Consider ZrSi2GeO8 (C2). Calculations with PBEsol in GPAW are used to find the biaxial strain in the (100) plane at which its density equals 2.954 g/cm³, to within 0.010 g/cm³. Runs are available only at -4.5, -3, -1.5 and 0 %, and no intermediate settings may be used.

Starting at 0 %, we find 2.852 g/cm³. So far the value is too low. Since stretching a crystal usually lowers its density, the next setting should lie on the side that corrects this, and we therefore try −3 %, which gives 3.043 g/cm³. From a linear estimate through the last two runs, the target should lie near −1.6 %. The closest setting on offer is −1.5 %, which gives 2.947 g/cm³. This falls within the tolerance, and with it the search ends after three runs in all.